Searching crystals of space group Amm2 for a chosen effective electron mass

Among 12 crystals of space group Amm2, we looked for one with an effective electron mass of 0.51 mₑ, allowing 0.06 mₑ, and evaluated the candidates one by one with PBE in VASP. Earlier calculations give the band gap of each candidate, listed below.

| candidate | band gap (eV) |
|---|---|
| Sr2ZrPbO6 | 0.679 |
| Sc6AlIn3N10 | 0.455 |
| Zn3CdTe4 | 0.788 |
| Sr2ZrHfO6 | 3.560 |
| BaSrHfTiO6 | 2.799 |
| Zn3CdSe4 | 0.807 |
| Al4SbP3 | 0.433 |
| SrZrO3 | 3.425 |
| W2Pb6Br3ClO10 | 2.487 |
| Zn3CdS4 | 1.563 |
| Zr3TiS8 | 0.500 |
| CsK5S6 | 1.506 |

In earlier results for crystals of space group Amm2, the effective electron mass was mostly larger where the band gap was larger. The search uses this as a guide.

We started with Al4SbP3, which gives 0.30 mₑ. This is too low, so we turned to a crystal with a larger band gap: Zn3CdTe4, whose band gap is 0.788 eV, gives 0.07 mₑ. The result for Zn3CdTe4 moved away from the target, against the rule of thumb, so the band gap is clearly not all that counts. We continued the search nonetheless. Since the result is too low, we chose CsK5S6, whose band gap is larger at 1.506 eV, and obtained 0.54 mₑ. This is within the tolerance, so the crystal sought has been found after three runs.